# Solving for the biaxial strain in its plane at which WMoSe2S2 (single layer) reaches a target mean nearest-neighbour distance

The target is a mean nearest-neighbour distance of 2.476 Å for WMoSe2S2 (single layer), within 0.001 Å. The setting to vary is the biaxial strain in its plane. Each run uses PBE in the unnamed code. We can run the calculation at 0, +0.8, +1.6 and +3.2 %, and at no other setting.

We start at 0 %. The result is 2.454 Å. The value so far is too low. We know that stretching a crystal usually moves its atoms apart. The next setting is therefore +0.8 %. It gives 2.459 Å. A straight line through the last two runs reaches the target at about +3.52 %. The nearest available setting is +3.2 %. It gives 2.476 Å. This matches the target of 2.476 Å within the tolerance. The search ends after three runs.

The runs are summarized in the following table. They appear in the order in which they were carried out.

```
strain (%)  mean nearest-neighbour distance (Å)
0                                         2.454
0.8                                       2.459
3.2                                       2.476
```